The search varies the share of C replaced by Si until the mean nearest-neighbour distance of KLaC2O6 (Pmn2_1) matches 1.6031 Å within 0.0100 Å, using PBEsol in VASP. Runs are possible at 0, 25, 50, 75 and 100 % only.

At 0 %, the first calculation gives 1.5510 Å. The first result, from a setting at the end of the range, lies below the target. The remaining settings all lie on one side, and the search picks 50 % from them. This run returns 1.6629 Å. By a linear estimate from the last two runs, the target lies at about 23 %. At the nearest setting, 25 %, the result is 1.6043 Å. This lies within the tolerance, so the search stops here.